## Finding a prescribed minimum direct gap within crystals that contain tin

The task is to find, among 8 crystals that contain tin, a crystal whose minimum direct gap is 0.51 eV, with a tolerance of 0.10 eV. Each candidate is calculated in turn using PBEsol in the unnamed code.

For each candidate, the formation energy is already known from previous calculations. These values are collected below.

```
candidate   structure  formation energy (eV/atom)
Si8GeSnC10        R3m                       −0.03
Si2GeSnO8        P3m1                       −2.02
BaSrHfSnO6   P4_2/mmc                       −2.86
HfSnO4           Pmma                       −2.42
Si3Ge4Sn        I-42m                        0.04
Sn2Sb2O7        Fd-3m                       −1.43
CdSn5O6            Cm                       −1.17
Zr2SnO6            C2                       −2.54
```

The choice is guided by earlier results for crystals that contain tin, in which those with a higher formation energy mostly have a smaller minimum direct gap.

The first candidate is Sn2Sb2O7, whose minimum direct gap comes out as 2.26 eV. Since the value exceeds the target, the next candidate should have a higher formation energy. This is Si8GeSnC10, at −0.03 eV/atom, which yields 2.44 eV. The result for Si8GeSnC10 runs against the expected tendency and moves away from the target. Other things besides formation energy must play a part, so the search continues. Since the value exceeds the target, the next candidate should have a higher formation energy. This is Si3Ge4Sn, at 0.04 eV/atom, which yields 0.51 eV. That matches the target, 0.51 eV, and the search ends here.